**Search among crystals that contain scandium for a given band gap**

The question is which of 13 crystals that contain scandium has a band gap of 4.03 eV, within 0.20 eV. The band gap is calculated for one candidate at a time with PBEsol in VASP. Values of volume per atom known from earlier calculations are listed below for each candidate:

| candidate | structure | volume per atom (Å³) |
|---|---|---|
| YScO3 | P6_3/mmc | 13.30 |
| ScAl3N4 | Cmc2_1 | 11.28 |
| ScAl15N16 | P3m1 | 10.67 |
| ScAl7N8 | P3m1 | 10.88 |
| ScGaCl6 | R-3 | 29.78 |
| Sc3Al | Cu3Au type | 20.97 |
| CaScBr5 | P1 | 32.86 |
| ScAl3 | I4/mmm | 17.43 |
| ScSi2 | P6/mmm | 16.47 |
| Sc3Al | P4/mmm | 20.93 |
| NaScTe2 | P4/nmm | 27.98 |
| ScAl3 | Cu3Au type | 16.88 |
| ScAl3N4 | P1 | 11.21 |

For crystals that contain scandium, earlier results show that a larger volume per atom mostly goes with a smaller band gap. This was used to guide the choice.

For ScAl3N4 (P1), taken as the first candidate, 3.38 eV is obtained. To bring the result up, ScAl15N16 was tried, having a smaller volume per atom of 10.67 Å³. It gives 4.03 eV. The result lies within tolerance, so this is the crystal being searched for.